At which biaxial strain in the (111) plane does the mean nearest-neighbour distance of BaB6 (Pm-3m) come to 1.961 Å, within 0.002 Å? The question was answered with AM05 calculations carried out in VASP. Runs are available at -1.5, 0, +1.5 and +3 % and at no other settings, which means the setting in question can only be one of these.

The first run, at 0 %, gives 1.934 Å. It is known that stretching a crystal usually moves its atoms apart. With the current value too low, this pointed the search toward +1.5 %, and the run there gave 1.946 Å. A straight line through the last two runs reaches the target at about +3.4 %, so the nearest available setting, +3 %, is taken next and gives 1.961 Å. This satisfies the tolerance, and the search is complete.

Each run mentioned above appears in the table that follows, listed in the sequence in which it was made.

```
strain (%)	mean nearest-neighbour distance (Å)
0	1.934
1.5	1.946
3	1.961
```